The task is to find, among 9 crystals of space group Amm2, a crystal whose mean nearest-neighbour distance is 2.5156 Å, to within 0.0200 Å. Each candidate is calculated in turn with SevenNet-0 in SevenNet.

The mean atomic mass is already known for every candidate and is listed in the table below.

```
candidate    mean atomic mass (u)
ZnBe3O4                        20
Ti2TaPd3Ge3                    90
BaSr3HF7                       45
KYZr2O6                        41
YFeNi2Pt2                     109
NiCu2Sn                        76
KMg2Zn2AsO3                    38
CdSnP2                         73
Ga3InAs4                       78
```

Since earlier results for crystals of space group Amm2 show that a higher mean atomic mass mostly goes with a larger mean nearest-neighbour distance, we can use the mean atomic mass to guide the choice. Our first choice is YFeNi2Pt2, and its mean nearest-neighbour distance turns out to be 2.5494 Å. Too high. Ti2TaPd3Ge3, with a lower mean atomic mass of 90 u, comes next. It yields 2.5757 Å. With Ti2TaPd3Ge3, the value moved away from the target rather than towards it. The mean atomic mass alone does not decide the outcome, so the search goes on. Since the value is too high, the search turns to a lower mean atomic mass, choosing Ga3InAs4 (78 u). It gives 2.5166 Å. Since the result lies within the tolerance of the target, this is the crystal we were searching for.